### Biaxial strain in the (001) plane required for a target in-plane stress in AlInSbP (Pmm2)

The question considered is which biaxial strain in the (001) plane brings the in-plane stress of AlInSbP (Pmm2) to 1.22 GPa, with a tolerance of 0.20 GPa. It is answered by PET-OMat-S calculations in UPET. The search is restricted to the computed settings, namely -2, -1, +1 and +2 %.

The run at -1 %, the first of the series, gives -0.77 GPa. As more stretching needs more tensile stress, and the value obtained so far was too low, the search continued with +2 %. The result was 1.53 GPa. The target lies between the results at -1 % and +2 %, so the next run is made at +1 %, between them. It gives 0.77 GPa. For this entry no available setting is accepted. The target, 1.22 GPa, falls between the results at +1 % and +2 %, two neighbouring settings, and neither is within the tolerance. The closest value, 1.53 GPa, comes from +2 %. On a straight line between the two results the target corresponds to about +1.6 %.